We sought the biaxial strain in the (0001) plane at which the mean nearest-neighbour distance of CdHgTeS (P3m1) reaches 2.5979 Å, within 0.0020 Å, using PBEsol calculations in VASP 6.6.1. The calculations are limited to -2, -1, 0, +1 and +2 %.

We started at +2 % and obtained 2.6215 Å. So far the result is too high. It is known that stretching a crystal usually moves its atoms apart. The search therefore moves to +1 %. There the value is 2.6134 Å.

The last two runs define a straight line that meets the target at roughly -0.9 %. The nearest setting we could use was -1 %, and it gave 2.5975 Å. This meets the tolerance. In total, the search required three runs.